# Which biaxial strain in the (001) plane brings the maximum zone-centre phonon frequency without LO shift of TiO2 (I4_1/amd) to a set value?

We look for the biaxial strain in the (001) plane that brings the maximum zone-centre phonon frequency without LO shift of TiO2 (I4_1/amd) to 627.7 cm⁻¹, with a tolerance of 6.0 cm⁻¹. Each run uses PBE in the unnamed plane-wave code. Only the settings -3, -1.5, 0, +1.5 and +3 % are available for runs.

At 0 %, the first calculation yields 599.3 cm⁻¹. The value is below the target. A single run gives no direction, so you try -3 % next and get 661.8 cm⁻¹. A straight line through the two latest points meets the target at roughly -1.4 %. At -1.5 %, the nearest setting, the result is 630.5 cm⁻¹. That meets the target within the tolerance. The search ends here, after three runs.